**Adjusting pressure to reach a target minimum optical phonon frequency in GaAs (wurtzite)**

The aim is to find the pressure at which the minimum optical phonon frequency of GaAs (wurtzite) reaches 45.1 cm⁻¹, within 0.5 cm⁻¹, using PBEsol+D3(BJ) calculations in GPAW 26.7.0. We can run the calculations at 0, 1.5, 3, 4.5 and 6 GPa, and at no other settings.

A first run at 0 GPa comes out at 50.0 cm⁻¹. Starting from an end setting gave a result that is too high. The search therefore proceeds in the one direction left open, to 1.5 GPa, where the result is 47.5 cm⁻¹. Following a linear estimate from the last two results, the target lies near 2.9 GPa, so the next run is at 3 GPa. It gives 45.0 cm⁻¹. This lies within the tolerance, so the search ends here.